Which strain along [001] under uniaxial stress gives MgS (rock salt) a band gap of 2.582 eV, within 0.010 eV? We address this with PBEsol calculations in GPAW 26.7.0. Calculations are available only at 0, +1, +2 and +3 %.

At 0 %, the first calculation yields 2.737 eV. The opening run, at an extreme setting, returns too high a value. This leaves settings on one side only. With +1 %, the result is 2.672 eV. Fitting a straight line to the last two points gives roughly +2.4 %. The nearest setting we can use is +2 %. It returns 2.612 eV. We are moving in the right direction. The step was too small, so we try +3 %. The result is 2.557 eV. The search ends without a setting inside the tolerance. The target, 2.582 eV, falls between the results of the neighbours +2 % and +3 %. Of these, +3 % is closer, at 2.557 eV. A linear estimate places the target at about +2.5 %.

All runs are listed below in the order in which they were made.

| strain (%) | band gap (eV) |
|---|---|
| 0 | 2.737 |
| 1 | 2.672 |
| 2 | 2.612 |
| 3 | 2.557 |